## A hunt through aluminium-doped crystals for a given maximum gap near the Fermi level

Among 15 aluminium-doped crystals, we seek one whose maximum gap near the Fermi level is 3.902 eV, within 0.100 eV. Calculations with r2SCAN in VASP check the candidates one at a time. The distance to the site's neighbours of every candidate is already known from earlier calculations. Here they are.

| candidate | crystal structure | defect | mean distance to neighbours (Å) |
|---|---|---|---|
| NiMoO4 | P2/c | Al-doped, cell of 24 atoms | 1.92 |
| ZnCd3S4 | P-43m | Al-doped, cell of 32 atoms | 2.29 |
| SiGe2SnO8 | C2/m | Al-doped, cell of 48 atoms | 1.91 |
| Si2Ge | P3m1 | Al-doped, cell of 24 atoms | 2.43 |
| SnSeS | C2 | Al-doped, cell of 24 atoms | 2.55 |
| Si13Ge3 | Cm | Al-doped, cell of 32 atoms | 2.43 |
| SiGeN2O | Cm | Al-doped, cell of 35 atoms | 1.81 |
| Ru4Si3Ge | R3 | Al-doped, cell of 32 atoms | 2.72 |
| CaZn2As2 | P-3m1 | Al-doped, cell of 30 atoms | 2.49 |
| SiGe3 | P3m1 | Al-doped, cell of 36 atoms | 2.45 |
| Mg3Zn5Te8 | Pmm2 | Al-doped, cell of 32 atoms | 2.69 |
| Pb5Se4S | R-3m | Al-doped, cell of 30 atoms | 2.66 |
| Si3Ge3N8 | P3 | Al-doped, cell of 28 atoms | 1.85 |
| SiC | P6_3mc | Al-doped, cell of 32 atoms | 1.97 |
| Sc5InN6 | P2/m | Al-doped, cell of 24 atoms | 2.17 |

Among aluminium-doped crystals, a larger distance to the site's neighbours mostly goes with a smaller maximum gap near the Fermi level, according to earlier results. The search uses this to pick the next candidate.

1. The search begins with Al-doped Si2Ge. The calculation gives 0.625 eV.
2. To bring the value up, we need a smaller distance to the site's neighbours. Al-doped SiGeN2O has 1.81 Å and gives 4.049 eV.
3. Fitting a straight line to the last two results gives a distance to the site's neighbours of about 1.84 Å. So Al-doped Si3Ge3N8 is next, at 1.85 Å. Its result is 3.878 eV.

So the search has found its crystal. It took three runs.